# Screening of crystals that contain arsenic for band gap

The search seeks, among 13 crystals that contain arsenic, one with a band gap of 1.13 eV to within 0.04 eV, calculating each candidate in turn with PBEsol+D3(BJ) in SIESTA 5.4.2. All structures are those obtained by prior relaxation with PBEsol.

The mean atomic mass of each candidate is already known:

| candidate | structure | mean atomic mass (u) |
|---|---|---|
| Ga3SbAsP | Imm2 | 73 |
| Ga2InAs3 | P3m1 | 80 |
| Al3InAs2P2 | Pmm2 | 51 |
| In5Sb3AsP | R3m | 105 |
| Ga6As5P | P3m1 | 69 |
| Ga2AsP | R3m | 61 |
| Ga3As2P | Pmn2_1 | 65 |
| Al3Ga5As4P4 | R3m | 53 |
| AlGaInAs3 | P1 | 73 |
| Ga6SbAs5 | P3m1 | 76 |
| In3AsPN | Imm2 | 77 |
| GaIn2As3 | Cc | 87 |
| KSr2AsI2 | P-6m2 | 91 |

For crystals that contain arsenic, earlier results indicate that the band gap mostly falls as the mean atomic mass rises: a higher mean atomic mass usually means a smaller band gap. This informs the selection.

Starting with AlGaInAs3, the result is 0.71 eV. Since the value is too low, Ga2AsP follows, with its lower mean atomic mass of 61 u. The result is 1.12 eV. This meets the target of 1.13 eV within the tolerance, so the crystal is the one looked for.